# Which biaxial strain in the (100) plane gives Zn6Cd2TeSeS6 (Pm) the right mean nearest-neighbour distance

So, for Zn6Cd2TeSeS6 (Pm): which biaxial strain in the (100) plane brings its mean nearest-neighbour distance to 2.382 Å, to within 0.001 Å? We'll work it out with PBEsol, using VASP. The runs are limited to 0, +1, +2 and +3 %, with nothing in between.

We start at 0 % and get 2.374 Å. We know that stretching a crystal usually moves its atoms apart. With the current value too low, the sensible next step is +2 %, and that gives 2.390 Å.

The linear estimate from the last two runs puts the target at about +1.0 %. At +1 %, the nearest option, we get 2.382 Å. That's within the tolerance of the target, so we can stop here.